For Na2S (antifluorite), we search for the pressure that brings the Poisson's ratio to 0.2551, allowing a deviation of 0.0060. All runs use PBEsol in Quantum ESPRESSO 7.5. Only the following settings are available for runs: 0, 1.5, 3 and 6 GPa.

Starting at 0 GPa, we find 0.2425. An initial calculation at the limit of the range gave a value below the target. Only settings in one direction are therefore left, and 3 GPa follows with 0.2952.

The target is enclosed by the runs at 0 GPa and 3 GPa, and the setting 1.5 GPa lies between them. There we find 0.2715. Between 0 GPa and 1.5 GPa, which are adjacent settings, the result crosses the target of 0.2551. Neither of them is within the tolerance, however. Of the two, 0 GPa comes closest with 0.2425. Drawing a straight line between the two results, we would expect the target at about 0.7 GPa.

It helps to see all the runs together. The table gives them in the order in which they were done.

```
pressure (GPa)  Poisson's ratio
0                        0.2425
3                        0.2952
1.5                      0.2715
```